## Search of crystals that contain potassium for a crystal of given formation energy

I search 14 crystals that contain potassium for a formation energy of -0.8816 eV/atom ± 0.0900 eV/atom, calculating one candidate after another with PBEsol in GPAW 26.7.0.

Known volumes per atom from earlier calculations, one per candidate:

```
candidate,structure,volume per atom (Å³)
KYBr2Cl2,R3m,29.45
KNa2VF6,Fm-3m,16.40
KHf2BiO6,Amm2,14.11
K2MgC2O6,R-3m,11.97
KTaO3,Pnma,15.06
CsK3Se2S4,Cm,28.18
KInBrCl,P4mm,27.89
K4ZnAs2,C222_1,32.61
K2NaP,P6_3mc,30.95
KLaHfSnO6,F-43m,13.50
KLiHgTe2,I-4m2,30.03
KNa2Bi,Heusler,30.04
K3SiBr7,P4/mbm,31.86
K4CrCuS4,I222,24.92
```

I rely on a trend from earlier results for crystals that contain potassium: those whose volume per atom is larger mostly have a formation energy that is higher. The search begins with K2NaP, with a formation energy of -0.2265 eV/atom. Above the target, so the next candidate should have a smaller volume per atom. K4CrCuS4, at 24.92 Å³, gives -0.9018 eV/atom. That puts it within the tolerance of the target, so this is the crystal sought, found after two runs.